# ZnS (wurtzite): determination of the isotropic strain that yields a target pressure

The target is a pressure of −2.81 GPa for ZnS (wurtzite), with an accepted deviation of 0.20 GPa. The required isotropic strain is found from a series of LDA calculations in the unnamed code. Only the settings +0.6, +1.2, +1.8, +2.4 and +3 % are available for runs.

The search is started at +2.4 %, where −5.23 GPa is found.

Because compressing the lattice raises the pressure and the current value is too low, +1.8 % is chosen for the next run. It yields −4.09 GPa.

A linear estimate places the target at about +1.13 %. Since +1.2 % is the nearest setting available, the next run is made there, with a result of −2.85 GPa.

The search therefore ends, the target of −2.81 GPa having been reached within the tolerance after three runs.